The search covers 12 crystals of space group P2_12_12_1. Sought: a band gap of 2.610 eV within 0.100 eV, calculated with PBEsol in VASP, one candidate per run.

Volume per atom of each candidate, from earlier calculations:

\begin{tabular}{lr}
\hline
candidate & volume per atom (Å³) \\
\hline
Ag2Se & 19.1 \\
Na2SnO2 & 16.3 \\
YAgSe2 & 23.7 \\
LuAgSe2 & 22.9 \\
Na2PbO2 & 16.7 \\
Ag2S & 17.4 \\
TeO2 & 14.9 \\
Na2GeO2 & 14.8 \\
SnF2 & 17.1 \\
Rb2PbO2 & 24.6 \\
ZrHfO4 & 11.5 \\
ScAgSe2 & 21.3 \\
\hline
\end{tabular}

Among crystals of space group P2_12_12_1, those with a larger volume per atom have mostly had a smaller band gap in earlier results. The choice follows this trend.

First run on LuAgSe2: 0.989 eV. Being below the target, this result points to a crystal with a smaller volume per atom. Ag2S, whose volume per atom is 17.4 Å³, gives 0.000 eV. Ag2S does not follow the rule of thumb: its result is further from the target. Other factors besides the volume per atom play a part. Since the value is below the target, ZrHfO4 follows, with its smaller volume per atom of 11.5 Å³. It gives 3.628 eV. The result is too high. The next candidate is Na2GeO2, with a larger volume per atom of 14.8 Å³. It gives 2.642 eV. This crystal meets the target within tolerance, found after four runs. End of search.